Search among silver-doped crystals for a set substitution energy

Task: find which of 12 silver-doped crystals has a substitution energy of 2.87 eV, within 0.10 eV. The substitution energy is calculated for one candidate at a time, with SevenNet-0 in SevenNet.

The table lists the distance to the site's neighbours for each candidate, from earlier calculations.

```
candidate  crystal structure                      defect  mean distance to neighbours (Å)
BaCd11              I4_1/amd  Ag-doped, cell of 24 atoms                           3.2433
LuNi2B2C              I4/mmm  Ag-doped, cell of 30 atoms                           2.2706
TiNbRu2              Heusler  Ag-doped, cell of 32 atoms                           2.8392
Pd                       fcc  Ag-doped, cell of 27 atoms                           2.8195
MnPt3             Cu3Au type  Ag-doped, cell of 32 atoms                           2.8283
La2Al7Cu                P4mm  Ag-doped, cell of 40 atoms                           2.5932
PdPtSi          half-Heusler  Ag-doped, cell of 24 atoms                           2.5534
Os                       hcp  Ag-doped, cell of 36 atoms                           2.8266
Mg6AlSn                P-6m2  Ag-doped, cell of 24 atoms                           3.0884
ZnSiN2                Pna2_1  Ag-doped, cell of 32 atoms                           2.2139
Li5Tl2                  R-3m  Ag-doped, cell of 28 atoms                           3.0581
LiMg7                  P-6m2  Ag-doped, cell of 24 atoms                           3.0804
```

The choice follows a trend seen in earlier results. For silver-doped crystals, those with a larger distance to the site's neighbours mostly have a lower substitution energy. Ag-doped Mg6AlSn is calculated first and gives -0.23 eV. The value falls short. A crystal with a smaller distance to the site's neighbours should help. Ag-doped ZnSiN2, at 2.2139 Å, gives 2.90 eV. Result accepted: Ag-doped ZnSiN2, with 2.90 eV. Total: two runs.